For GaRu (CsCl type), the aim is to find the biaxial strain in the (110) plane at which the Fermi velocity comes to 4.93 ×10⁵ m/s, within 0.01 ×10⁵ m/s, using PBEsol calculations in GPAW 26.7.0. Only the settings -1, 0, +1 and +2 % were available for the runs.

With +1 % as the first setting, the result is 4.80 ×10⁵ m/s. The value is too low. Which way to move is not yet known from one run, so -1 % is tried next and gives 4.93 ×10⁵ m/s. This is within the tolerance, so the search ends here.